Which of these 10 crystals of space group P6/mmm reaches a longitudinal speed of sound of 6.8 km/s, to within 0.2 km/s? Candidates were calculated one by one, PET-OMat-S in UPET. The mean atomic mass of each candidate is already known:

```
candidate	mean atomic mass (u)
VB2	24.2
YGa2	76.1
MoB2	39.2
LaFe5	69.7
LuCu5	82.1
SrNi5	63.5
LuCo5	78.3
ScCo3P2	47.3
TaB2	67.5
NbB2	38.2
```

Earlier results for crystals of space group P6/mmm show that those with a higher mean atomic mass mostly have a lower longitudinal speed of sound. That guides the choice here.

LuCu5 first: 4.3 km/s.

Below target, so the next candidate has a lower mean atomic mass: SrNi5 at 63.5 u. It gives 5.1 km/s.

Since the value is too low, a lower mean atomic mass is needed. ScCo3P2, with 47.3 u, gives 6.9 km/s.

This crystal meets the target within the tolerance. Total: three runs.